Search for the pressure that gives BaSr2Hf4PbO12 (I4/mmm) a target minimum direct gap

Sought: the pressure at which the minimum direct gap of BaSr2Hf4PbO12 (I4/mmm) reaches 3.88 eV, within 0.01 eV. This is answered by calculations with PBE in SIESTA 5.4.2. Runs can be performed at the following settings only: 0, 5, 10 and 15 GPa.

The search begins at 5 GPa, which gives 3.77 eV. Too low. Since one run does not show which way to go, 10 GPa is tried next and gives 3.84 eV. The last two runs, joined by a straight line, point to about 12.9 GPa. At 15 GPa, the nearest available, 3.89 eV is obtained. With this, the target of 3.88 eV is matched within the tolerance. The search ends here.